**A search over the pressure for a target lattice parameter a in AlAgO2 (R3m)**

The aim is a lattice parameter a of 2.8852 Å for AlAgO2 (R3m), within 0.0010 Å, by changing the pressure. Each setting was calculated with PET-OMat-S, using UPET. Since the calculations can only be done at 0, 1.5, 3 and 4.5 GPa, the question really comes down to which of these settings gets closest.

I started at 0 GPa, which gives 2.8952 Å. The current result is too high, and pressure usually shortens the lattice parameters. Putting those two together, the next setting to try was 1.5 GPa. It gave 2.8854 Å. Since this is within the tolerance, the search is finished, with two runs in total.